The search concerned Zn2GeSnO6 (R3): at which biaxial strain in the (0001) plane would its volume per atom be 10.546 Å³, within 0.020 Å³? It was carried out with rigid-ion Morse in LAMMPS. No settings other than 0, +0.75, +1.5 and +2.25 % could be used for the runs.

A first run was made at +2.25 %. It gave 10.782 Å³. So far the result had been too high. It is known that stretching a crystal usually gives it more volume. The search therefore moved to +0.75 %, and this gave 10.558 Å³. It fell within the tolerance, so the search stopped at this point.